Reaching a wanted volume per atom in Cr2InAgO8 (I-4): a scan of the biaxial strain in the (001) plane

Using PET-OMAD-S in UPET 0.3.1, we search for the biaxial strain in the (001) plane that gives Cr2InAgO8 (I-4) a volume per atom of 11.24 Å³, within 0.01 Å³. The choice is limited to -0.8, 0, +0.8 and +1.6 %, because runs were possible only at these settings.

At 0 %, the first calculation gives 11.29 Å³.

Up to this point the value was too high. It is known that stretching a crystal usually gives it more volume, so the search moved to -0.8 % and obtained 11.24 Å³.

This is within the tolerance, so the search ended after two runs.